**Finding the share of Cl replaced by Br that gives CrCl3 (single layer) a target band gap**

We want the band gap of CrCl3 (single layer) to come to 1.898 eV, give or take 0.010 eV, and we look for the share of Cl replaced by Br that does this. Each run is a PBE calculation in GPAW. The structures used here had already been relaxed with another method, PBEsol. Our choice is restricted to 0, 16.7, 66.7, 83.3 and 100 %, because these are the only settings at which a run can be done.

Our first calculation is at 83.3 %. It gives 1.672 eV. Since the result is too low and one run gives no direction, we add a run at 100 %. It gives 1.667 eV. That step took us the wrong way. At 16.7 %, on the opposite side, the result is 1.800 eV. We moved in the right direction, just not far enough. The next run, at 0 %, gives 1.897 eV. This matches the target of 1.898 eV within the tolerance, so the search stops after four runs.